## Locating the biaxial strain in the (0001) plane that gives InAg2AuPd (R3m) a chosen volume per atom

Calculations with PBEsol, run in VASP 6.6.1, are used to find the biaxial strain in the (0001) plane at which InAg2AuPd (R3m) has a volume per atom of 16.66 Å³ to within 0.03 Å³. No settings other than -3.6, -2.4, -1.2 and 0 % are available for calculation.

The search starts at −1.2 %, which gives 17.08 Å³. −2.4 % is chosen next because the value is too high and stretching a crystal usually gives it more volume. It gives 16.88 Å³.

By a linear estimate the target lies at about −3.7 %. The nearest setting is −3.6 %, and it returns 16.68 Å³. That is close enough to 16.66 Å³, and the search finishes here.